Using r2SCAN in the unnamed code, we calculate the Debye temperature of 16 crystals that contain indium one at a time until one reaches 356.6 K, within 20.0 K.

As a starting point, the following table gives the mean nearest-neighbour distance of each candidate, taken from earlier calculations.

```
candidate        structure  mean nearest-neighbour distance (Å)
AlIn3P3N              P3m1                                2.347
La3InN               Pm-3m                                2.782
Al3Ga2InN6            P31m                                1.921
In2Cd         antifluorite                                2.976
GaIn5P6               P31m                                2.475
CuInS2               P-4m2                                2.357
InAg2Au              P-3m1                                2.893
In3AsPN               P3m1                                2.384
In2Cu2TeSeS2            P1                                2.405
Al3In3SbAs4P            Cm                                2.486
InCuSe2              P-4m2                                2.473
AlGa3In2Sb6           P3m1                                2.687
InBSbP                 R3m                                2.199
In4Sb3P              P-43m                                2.697
Sc3InO6                 R3                                2.071
In4As3P                 Pm                                2.603
```

Earlier results give a useful pointer here: among crystals that contain indium, those with a larger mean nearest-neighbour distance tend, in most cases, to have a lower Debye temperature.

Starting with CuInS2, we obtain a Debye temperature of 288.8 K. That falls short of the target, which points to a smaller mean nearest-neighbour distance. The next candidate is InBSbP (2.199 Å), and it yields 359.9 K. The search thus ends with this crystal, which matches the target of 356.6 K within the tolerance. In total it took two runs.